Sought: a crystal among 12 films with (11-20) faces that contain nitrogen whose work function is 3.39 eV, within 0.06 eV. The work function is obtained with PBE in GPAW 26.7.0, for one candidate at a time. Listed below, for each candidate, is the mean nearest-neighbour distance as obtained in earlier calculations.

| candidate | crystal structure | film | mean nearest-neighbour distance (Å) |
|---|---|---|---|
| Ta2W3N5(11-20) | – | 7 Å, Ta at the surface | 2.1424 |
| WSiN2(11-20) | P3m1 | 7.2 Å | 1.8433 |
| Ti2NCl(11-20) | P-6m2 | 6.0 Å | 2.1406 |
| Ca2N(11-20) | R-3m | 9.0 Å | 2.2894 |
| WN(11-20) | WC type | 4.3 Å | 2.1102 |
| B2PN(11-20) | R3m | 4.4 Å | 1.6164 |
| NbN(11-20) | WC type | 7.4 Å | 2.1437 |
| Zr2CN(11-20) | R-3m | 4.9 Å | 2.2491 |
| ZnSnN2(11-20) | P-6m2 | 3.7 Å | 2.0362 |
| HfNbCN(11-20) | R3m | 6.4 Å | 2.1171 |
| TaFeN2(11-20) | P-6m2 | 5.9 Å | 1.9662 |
| VN(11-20) | WC type | 5.5 Å | 1.9660 |

Earlier results for films with (11-20) faces that contain nitrogen show that those with a larger mean nearest-neighbour distance mostly have a smaller work function. This was used to guide the choice of candidates. First, Ti2NCl(11-20) is calculated, giving a work function of 3.21 eV. With the result too low, WN(11-20) is taken next, as its mean nearest-neighbour distance of 2.1102 Å is smaller. It gives 4.40 eV. The last value lies above the target. Moving to a larger mean nearest-neighbour distance, HfNbCN(11-20) (2.1171 Å) is calculated, and 3.59 eV is obtained. For the mean nearest-neighbour distance, the data obtained so far and the rule guiding the search place the wanted crystal between 2.1171 Å and 2.1406 Å. No untried candidate is found in this range, and the search is therefore closed without a match. Across three runs, the result nearest to 3.39 eV was recorded for Ti2NCl(11-20), at 3.21 eV.